We look for the biaxial strain in the (100) plane at which PbZrO3 (Amm2) has a volume per atom of 14.77 Å³, within 0.06 Å³, and run PBE calculations in SIESTA 5.4.2 to find it. For this question, the data set offers runs at -3, -1.5, 0, +1.5 and +3 % and nowhere else.

At −3 %, the first calculation yields 14.44 Å³. The value so far is too low. Since stretching a crystal usually gives it more volume, the search moves to −1.5 %, which gives 14.74 Å³. This value falls within the tolerance of the target, so the search ends here after two runs.